Using PBEsol in VASP 6.6.1, we calculate the change in volume per atom of 9 point defects in crystals that contain tellurium one by one until one reaches 0.35 % within 0.07 %. The table below lists the distance to the site's neighbours of every candidate from earlier calculations.

```
candidate     crystal structure                                                             defect  mean distance to neighbours (Å)
GeSb2Te4                   R-3m                                         Al-doped, cell of 28 atoms                           2.8515
HgTe                   wurtzite                                         As-doped, cell of 36 atoms                           2.5751
CaTe2                      Pa-3                                         As-doped, cell of 24 atoms                           2.5590
Zn2TeSe                      P2                                          I-doped, cell of 24 atoms                           2.9485
InAuTe2                     R3m                                         Sb-doped, cell of 28 atoms                           2.6436
MgHgTeSe                   Pmm2                                                            12.5% P                           2.4682
Mg2HgTe2Se                I-4m2                                         Bi-doped, cell of 30 atoms                           3.0245
Sn4Pb2Te3Se3               P2/m                                         Bi-doped, cell of 24 atoms                           3.1001
PtTe                       R-3m  P-doped, +1% biaxial strain in the (0001) plane, cell of 28 atoms                           2.2891
```

The search draws on earlier results for point defects in crystals that contain tellurium, in which the change in volume per atom is mostly larger where the distance to the site's neighbours is larger.

The first candidate is Al-doped GeSb2Te4, and its change in volume per atom comes out as −0.14 %. The result falls short of the target. We therefore pick I-doped Zn2TeSe, whose distance to the site's neighbours is larger at 2.9485 Å, and obtain 0.37 %. The search therefore ends with this crystal after two runs.